**Search over share of Si replaced by Bi for a target lattice parameter a in NiSi (P2_13)**

The task is to find the share of Si replaced by Bi at which the lattice parameter a of NiSi (P2_13) reaches 4.648 Å, within 0.020 Å, using MACE-MPA-0 calculations in MACE 0.3.16. Runs are possible at 0, 6.25, 12.5 and 25 % only, so the answer has to be one of these settings.

The first run, at 25 %, gives 4.808 Å. Starting at the edge of the range produced a result that was too high. The search therefore continues on the one remaining side with 12.5 %, for which the calculation gives 4.638 Å. That result lies close enough to 4.648 Å, so no further run is needed.